The aim is to find the biaxial strain in the (10-10) plane at which GaInAs2 (P3m1) has a mean nearest-neighbour distance of 2.553 Å to within 0.001 Å. Each run is an r2SCAN calculation in VASP. No settings other than 0, +0.8, +1.6 and +2.4 % can be run.

Starting from 0 % gives 2.523 Å. Because stretching a crystal usually moves its atoms apart, a value that is too low points to +1.6 % as the next setting. That run gives 2.543 Å. A straight line through the two latest results crosses the target at roughly +2.40 %. With +2.4 % as the nearest available setting, the run gives 2.553 Å. This is within the tolerance, so the search ends after three runs.